The question is at which share of S replaced by O the lattice parameter a of NaCu4S4 (P-3m1) reaches 3.82 Å, within 0.02 Å. I answered it with PBE calculations in Quantum ESPRESSO 7.5. Runs are restricted to the following settings: 0, 25, 50, 75 and 100 %.

Starting at 100 %, the result is 3.23 Å.
The first result, taken at the outermost setting, was under the target. The search can only move one way from there, so 50 % followed, giving 3.64 Å.
Linearly, the last two runs point to about 28 %. The nearest setting is 25 %, and the calculation there gives 3.78 Å.
The last step helped but did not go far enough. At 0 %, further in the same direction, the result is 3.83 Å.
This is close enough to 3.82 Å, and the search ends after four runs.
An interpolation between the runs puts the exact value of 3.82 Å at roughly 5.0 %.